## Screening films with (11-20) faces for a given density of states near the Fermi level

Here we search 12 films with (11-20) faces for a density of states near the Fermi level of 0.60 states/eV per atom, allowing 0.04 states/eV per atom. The calculations use PBEsol in Quantum ESPRESSO and treat one candidate at a time.

Earlier calculations provide the mean nearest-neighbour distance of every candidate, which we collect here.

| candidate | crystal structure | film | mean nearest-neighbour distance (Å) |
|---|---|---|---|
| Ca2N(11-20) | R-3m | 3.6 Å | 2.1774 |
| RhRu(11-20) | R-3m | 4.0 Å | 2.4937 |
| W2MoN3(11-20) | P-6m2 | 5.7 Å | 2.0778 |
| Al5NiCuPt2(11-20) | P3m1 | 8.1 Å | 2.4284 |
| GaCuSO(11-20) | P3m1 | 5.2 Å | 2.0132 |
| CoPd(11-20) | R-3m | 5.3 Å | 2.4344 |
| LaY(11-20) | WC type | 7.2 Å | 3.4664 |
| LaNi2Si(11-20) | R-3m | 4.0 Å | 2.4064 |
| MoC(11-20) | WC type | 7.2 Å | 2.1005 |
| Nb2CN(11-20) | P-6m2 | 4.5 Å | 2.0964 |
| Al3CoCu(11-20) | P3m1 | 4.0 Å | 2.3927 |
| ZnCoSO(11-20) | P3m1 | 5.2 Å | 1.9730 |

Among films with (11-20) faces, a larger mean nearest-neighbour distance has mostly gone together with a higher density of states near the Fermi level in earlier results. This helps us decide which candidate to try next.

The first candidate is W2MoN3(11-20), and its density of states near the Fermi level comes out as 0.40 states/eV per atom.

That lies below the target, so we look for a larger mean nearest-neighbour distance. The choice is Ca2N(11-20), whose mean nearest-neighbour distance is 2.1774 Å, and the result is 0.40 states/eV per atom.

The result is below the target. We therefore choose a candidate with a larger mean nearest-neighbour distance, namely Al3CoCu(11-20) at 2.3927 Å, and obtain 0.78 states/eV per atom.

So the search ends without a match. Taking the results so far together with the rule that guided the search, the crystal we want should have a mean nearest-neighbour distance between 2.1774 Å and 2.3927 Å, yet none of the candidates we have not tried falls in that range. The closest we came was Al3CoCu(11-20), at 0.78 states/eV per atom.